# Which of the crystals of three elements has the wanted Young's modulus?

Here it is shown how one of 10 crystals of three elements can be found with a Young's modulus within 7.00 GPa of 51.82 GPa. Each calculation is made with MACE-MPA-0 in MACE and covers a single candidate. Earlier calculations have provided the volume per atom of all candidates. They are collected in the following table.

| candidate | structure | volume per atom (Å³) |
|---|---|---|
| MnP2O6 | P-31m | 9.6 |
| CaZn6O7 | Imm2 | 13.1 |
| PtIrW6 | P4/mmm | 15.6 |
| ZnAl5O8 | F-43m | 9.5 |
| Sn2Sb2O7 | Fd-3m | 13.6 |
| TaVCo4 | F-43m | 12.3 |
| YGaO3 | R32 | 12.5 |
| Al2CoPd6 | Cm | 14.6 |
| Al4Ni5Cu | P4/mmm | 11.9 |
| TlAgTe | P4/nmm | 30.1 |

Earlier results for crystals of three elements show that those with a larger volume per atom mostly have a lower Young's modulus. This is used to guide the choice of the next candidate.

The calculation is first made for Sn2Sb2O7, giving 189.64 GPa. This result is too high, so a crystal with a larger volume per atom is chosen next: TlAgTe, whose volume per atom is 30.1 Å³. It gives 12.68 GPa. This result is too low, so a crystal with a smaller volume per atom is chosen next: PtIrW6, whose volume per atom is 15.6 Å³. It gives 187.24 GPa. Here a search is seen to end without a result. The guiding rule and the values obtained so far suggest that the wanted volume per atom lies between 15.6 Å³ and 30.1 Å³. However, no remaining candidate has a volume per atom in this window, so no further run is made. The closest value, 12.68 GPa, belongs to TlAgTe.